Control of mean nearest-neighbour distance in WMo (CsCl type) by biaxial strain in the (001) plane

For WMo (CsCl type), the biaxial strain in the (001) plane is sought at which the mean nearest-neighbour distance equals 2.7290 Å to within 0.0020 Å. Each run uses r2SCAN in VASP 6.6.1. The available settings are limited to -0.75, 0, +0.75 and +1.5 %.

We start at −0.75 %, which gives 2.7235 Å.

So far the value is too low. The next setting, +0.75 %, is chosen on the side indicated by the fact that stretching a crystal usually moves its atoms apart, and it gives 2.7412 Å.

A linear estimate from the last two runs places the target near −0.28 %. The closest setting that can be run is 0 %, and it gives 2.7322 Å.

None of the available settings gives a result within the tolerance. The target 2.7290 Å lies between the results of the neighbours −0.75 % and 0 %. The closer one is 0 %, at 2.7322 Å. A linear estimate places the target at about −0.28 %.